Candidates from 12 crystals that contain tin are calculated one by one with optB88-vdW in CP2K until one has an effective electron mass of 0.354 mₑ within 0.020 mₑ. Previously calculated minimum direct gaps of the candidates are given in the table below.

| candidate | structure | minimum direct gap (eV) |
|---|---|---|
| SrLi2SnS4 | I-42m | 2.36 |
| SnPSe3 | C2/m | 0.50 |
| SnC | P6_3mc | 1.21 |
| Si3Sn2C5 | P3m1 | 2.38 |
| Tl2SnPbI6 | P4/m | 1.19 |
| GeSnO4 | I4_1/a | 0.83 |
| SnPbI4 | R-3m | 2.03 |
| SnPO3 | C2/m | 1.94 |
| Ca2CdSnCl8 | P4mm | 2.27 |
| ZnHgSn2O6 | R3 | 0.61 |
| Ba2SnO4 | I4/mmm | 2.52 |
| HfSnO3 | R-3 | 3.45 |

Earlier results for crystals that contain tin show that those with a larger minimum direct gap mostly have a larger effective electron mass, which guides the choice.

The first candidate, ZnHgSn2O6, gives 0.119 mₑ. Since the result is too low, we turn to a larger minimum direct gap and take SnC (1.21 eV). It gives 0.102 mₑ. The result for SnC runs against the rule of thumb and lies further from the target, so more than the minimum direct gap matters. We continue. A larger minimum direct gap should raise the result, so SnPbI4 (2.03 eV) is calculated next, giving 0.360 mₑ. It is thus the crystal sought, identified after three runs.